## Band gap among crystals of 5 elements

We look for a band gap of 0.4 eV, within 0.1 eV, among 11 crystals of 5 elements. Each candidate gets its own HSE06 calculation in VASP. The crystal structures were relaxed beforehand with r2SCAN.

The table lists the mean atomic mass of each candidate, which is already known:

| candidate | structure | mean atomic mass (u) |
|---|---|---|
| Zn2AlAgSe2S2 | Fmm2 | 60.96 |
| Ag2HgGeTe3Se | Cm | 118.84 |
| BaCaZrTiO6 | P4mm | 41.25 |
| BaZrHfSnO6 | I-4 | 62.17 |
| Al2In4B2SbAs7 | Amm2 | 73.82 |
| CaMg4PbS6O24 | P-3 | 25.58 |
| Al2In6Sb2As5P | Imm2 | 87.00 |
| Al4Ga2Sb3AsP2 | P1 | 62.46 |
| Cu2Ag4AsPSe8 | C2 | 81.01 |
| Al2GaIn4B3Sb10 | C2 | 91.65 |
| Cd2GeSnAsP3 | Cm | 73.00 |

For crystals of 5 elements, mean atomic mass and band gap mostly move in opposite directions in earlier results. A higher mean atomic mass thus points to a smaller band gap. This rule is limited to crystals of 5 elements. First comes BaCaZrTiO6. The calculated band gap is 3.1 eV. Above target. We move to a higher mean atomic mass and calculate Al2In4B2SbAs7, at 73.82 u. This gives 0.9 eV. The last two results, joined by a straight line, suggest a mean atomic mass of about 81.22 u. Next is Cu2Ag4AsPSe8, whose mean atomic mass of 81.01 u comes nearest. It gives 0.8 eV. A straight line through the two latest results hits the target at a mean atomic mass of roughly 109.77 u. The best match left is Ag2HgGeTe3Se with 118.84 u. Its value is 0.4 eV. Its result lies within the tolerance of the target value, 0.4 eV. This crystal is the one sought.